## Finding the thickness of a film with (100) faces that gives SrClF (P4/nmm) a chosen electron affinity

Using r2SCAN+D3(BJ)-ATM+SOC in the unnamed plane-wave code, we determine the thickness of a film with (100) faces at which SrClF (P4/nmm) attains an electron affinity of 1.6 eV, to within 0.1 eV. A relaxation with PBE provides the crystal structures used here. We compute this quantity only at 4.2, 6.2, 8.3 and 10.4 Å.

Starting at 10.4 Å, we obtain a value of 0.9 eV. Because the first run sits at an extreme setting and its value falls short of the target, every remaining candidate lies on one side. The next run uses 6.2 Å and yields 1.4 eV. Moving further, to 4.2 Å, gives 1.7 eV, as the previous step went the right way but stopped short of the target. The result meets the tolerance, and no further runs are needed.